I want to know at what pressure the volume per atom of Na (bcc) comes to 15.7 Å³, within 1.0 Å³, and I determine this from PBE calculations run in the unnamed code. My runs are limited to -1, 0, 3, 7, 15, 30, 50, 75 and 100 GPa.

Starting point: 0 GPa, with a result of 37.0 Å³. It is known that pressure lowers the volume per atom. The value I have is too high, so I stepped to 3 GPa on the appropriate side and obtained 28.9 Å³. The straight line through the last two results meets the target at about 7.9 GPa. At 7 GPa, the closest setting, the result is 24.4 Å³. From the last two runs, a linear estimate points to about 14.7 GPa, so I chose 15 GPa as the nearest available setting. It gives 20.0 Å³. A straight line through the last two runs reaches the target at about 22.8 GPa. The nearest available setting is 30 GPa, which gives 16.2 Å³. That is within tolerance, so I stopped there.

For reference, I have collected all runs in the table that follows, in the order in which they were made.

| pressure (GPa) | volume per atom (Å³) |
|---|---|
| 0 | 37.0 |
| 3 | 28.9 |
| 7 | 24.4 |
| 15 | 20.0 |
| 30 | 16.2 |